Picking a crystal by its effective electron mass from crystals that contain titanium

One of 12 crystals that contain titanium is wanted whose effective electron mass is 2.72 mₑ within 0.09 mₑ. The effective electron mass comes from r2SCAN runs in VASP, one crystal per run.

The candidates and their band gaps, as obtained in earlier calculations:

| candidate | structure | band gap (eV) |
|---|---|---|
| Ba3HfTi2O9 | Cmmm | 2.522 |
| Ti2Pt2SiGe | R3m | 1.101 |
| Li4ZrTiO6 | C2 | 3.441 |
| HfTiS4 | Pc | 0.592 |
| Hf2TiSnPb4O12 | I4mm | 2.884 |
| HfTi2SnO8 | P2 | 3.497 |
| ZrHf2TiO8 | I-42m | 3.802 |
| BaTiSO2 | P4/mmm | 0.889 |
| KTi2BiO6 | P4/mmm | 2.223 |
| Ba2SrTi3O9 | Amm2 | 2.451 |
| Ti4PdPt3Si4 | P-43m | 1.064 |
| Ba2HfTiO6 | Amm2 | 3.132 |

Among crystals that contain titanium, a larger band gap has mostly gone with a larger effective electron mass in earlier results, and the search uses this.

Ba3HfTi2O9 comes first and gives 0.72 mₑ. The value falls short of the target, so the next candidate has a larger band gap. ZrHf2TiO8, at 3.802 eV, gives 2.76 mₑ. The crystal fits the target 2.72 mₑ. The search is finished.